Search over biaxial strain in the (0001) plane for a target mean nearest-neighbour distance in La2TiZnO6 (R-3)

This report covers a search for the biaxial strain in the (0001) plane that gives La2TiZnO6 (R-3) a mean nearest-neighbour distance of 2.0610 Å within 0.0010 Å, based on CHGNet 0.3.0 calculations in the chgnet package. The search is confined to -3, -2, -1 and 0 %, since runs are possible at these settings only.

At 0 %, the first calculation yields 2.0699 Å.

Status: the value is too high. It is known that stretching a crystal usually moves its atoms apart. Setting -1 % lies on the side this indicates, and its result is 2.0614 Å.

That meets the target of 2.0610 Å within the set tolerance, so no further runs are needed.